The aim of this search is to find which of 14 crystals that contain oxygen has a shear modulus of 32.97 GPa, within 4.00 GPa. The shear modulus is calculated with PBEsol in VASP 6.6.1 for one candidate at a time. Earlier calculations provide the formation energy of each candidate, and the table below summarises them.

| candidate | formation energy (eV/atom) |
|---|---|
| CaSnB2O6 (R-3) | −2.51 |
| SrGeO3 (cubic perovskite) | −2.35 |
| LuScP2O8 (I-4m2) | −3.06 |
| TiZnO3 (R-3) | −2.49 |
| ZnCdW2O8 (P2) | −1.94 |
| Ba2ZnWO6 (Fm-3m) | −2.57 |
| Cd2SeO (P-4m2) | −0.73 |
| SiPb6O8 (F-43m) | −1.50 |
| Sr2VAlO6 (Fm-3m) | −2.98 |
| MgZn4CdO6 (P3m1) | −1.59 |
| NbMnO4 (Cmmm) | −2.30 |
| Sr2HfNbO6 (P4/mmm) | −3.20 |
| ZnCd3O4 (Pm-3m) | −1.08 |
| Sc2AlInO6 (R3) | −2.98 |

Earlier results for crystals that contain oxygen indicate that a higher formation energy mostly goes together with a lower shear modulus. The choice of candidates was based on this. The search begins with NbMnO4, for which the calculation gives 76.32 GPa. The value exceeds the target, and the search therefore moves to a higher formation energy. For SiPb6O8, with a formation energy of −1.50 eV/atom, the result is 21.54 GPa. A linear estimate from the two most recent results places the target near a formation energy of −1.67 eV/atom. Among the crystals left, MgZn4CdO6, with −1.59 eV/atom, is closest and yields 34.16 GPa. Since this lies within the tolerance, the crystal in question is the one sought, and the search stops after three runs.